The aim is a band gap of 7.586 eV (tolerance 0.040 eV) for LiAlO2 (R-3m), to be reached by adjusting the pressure. All runs are carried out with GPAW at the r2SCAN+D3(BJ) level. Runs are limited to the following settings: 0, 3, 6 and 12 GPa.

The first run, at 0 GPa, gives 7.475 eV. At the outermost setting used in the first run, the value came out too low, which leaves only the settings on one side. Of these, 6 GPa is taken next and gives 7.862 eV.

The last two runs, joined by a straight line, put the target at roughly 1.7 GPa. The run is made at 3 GPa, the nearest available setting, and gives 7.675 eV. The search ends without a suitable setting. The neighbouring settings 0 GPa and 3 GPa give results on either side of the target, 7.586 eV, and both lie outside the tolerance. The nearest result, 7.675 eV, belongs to 3 GPa. Linear interpolation places the target at about 1.7 GPa.